I searched 16 crystals that contain lead for one with a band gap of 1.380 eV, allowing 0.100 eV either way. The band gap of each candidate came from a separate SCAN calculation in VASP. The structures were not relaxed with the same method. That step had been done with PBE beforehand.

Before starting, we already had the mean atomic mass for all candidates, given in the following table.

```
candidate,structure,mean atomic mass (u)
SrTi2PbO6,P4mm,49
SnPbTeSe,P4/mmm,133
BaHf2PbO6,P4/mmm,80
SrHfSnPbO6,Pmmm,69
BaSrZrPbO6,Pmmm,62
BaSn3Pb2O9,P4/mmm,70
Ta2ZnPb,Pmmm,159
Cd3PbSe4,Pm-3m,108
ZrSnPb2O6,I4mm,72
Si3Ge3Pb2C2,R3m,74
CaHfTiPbO6,I-4,57
Ti2SnPb3O9,P4/mmm,65
CdRh2Ge2Pb,Cm,112
Au2Pb,cubic Laves,200
CaPb3,Cu3Au type,165
ScPb2SbO6,Fm-3m,68
```

A helpful pattern from earlier work on crystals that contain lead is that those with a higher mean atomic mass mostly have a smaller band gap. We can use that to decide which candidate to try.

The first candidate is BaSrZrPbO6, and its band gap comes out at 1.692 eV.

The value is too high. Going to a higher mean atomic mass leads to BaSn3Pb2O9 at 70 u, which gives 1.324 eV.

This crystal is the answer, since its result is within the tolerance of the target.